**Finding the isotropic strain that gives HgS (zinc blende) the wanted pressure**

Task: find the isotropic strain at which the pressure of HgS (zinc blende) reaches 2.7 GPa, within 0.2 GPa. Each trial is an LDA calculation in the unnamed code. For this exercise, the available settings are limited to -3, -2.5, -2, -1.5, -1, -0.5, +0.5, +1, +1.5, +2, +2.5 and +3 %.

Starting at -1 %, the result is 2.2 GPa.

So far the result is too low, and it is known that compressing the lattice raises the pressure. The search therefore continues with -2 % and obtains 4.7 GPa.

The target lies between the results at -2 % and -1 %, so the next run is at -1.5 %, between the two. It gives 3.4 GPa.

In the end, neither -1.5 % nor -1 % gives a result within the tolerance, although 2.7 GPa lies between their results and the two settings are neighbours. The closer one is -1 %, at 2.2 GPa. A straight line through both results hits the target near -1.21 %.